## Adjustment of biaxial strain in the (001) plane to meet a volume per atom specification for LiLa2TaO6 (P2_1/c)

This memo reports a search for the biaxial strain in the (001) plane at which LiLa2TaO6 (P2_1/c) has a volume per atom of 12.77 Å³, to within 0.03 Å³. All runs use PBEsol in VASP 6.6.1. Only the following settings can be checked: -2, -1, 0, +1 and +2 %.

First, at 0 %: 12.71 Å³.

Current result: too low. It is known that stretching a crystal usually gives it more volume. That points to +1 %, which gives 12.85 Å³.

No available setting meets the target. Neighbours 0 % and +1 % bracket 12.77 Å³, yet both miss the tolerance. Closest: 0 %, at 12.71 Å³. Linear interpolation puts the target at about +0.4 %.